# Tuning the mean nearest-neighbour distance of Sr2HfTiO6 (Amm2) by biaxial strain in the (100) plane

At what biaxial strain in the (100) plane is the mean nearest-neighbour distance of Sr2HfTiO6 (Amm2) equal to 2.0724 Å, within 0.0010 Å? We answer with PBE runs in the unnamed code. We may compute the crystal at -3, -1.5, 0, +1.5 and +3 % and at no other setting.

We begin at 0 % and obtain 2.0778 Å. One run above the target fixes no direction, so a second is made at −1.5 %, giving 2.0827 Å.

Drawing a straight line through the last two points puts the target near +1.7 %. We run the nearest setting, +1.5 %, and get 2.0726 Å. Close enough to 2.0724 Å, within the tolerance. Done.

All runs described above appear in the table below, in the sequence in which they were carried out.

| strain (%) | mean nearest-neighbour distance (Å) |
|---|---|
| 0 | 2.0778 |
| −1.5 | 2.0827 |
| 1.5 | 2.0726 |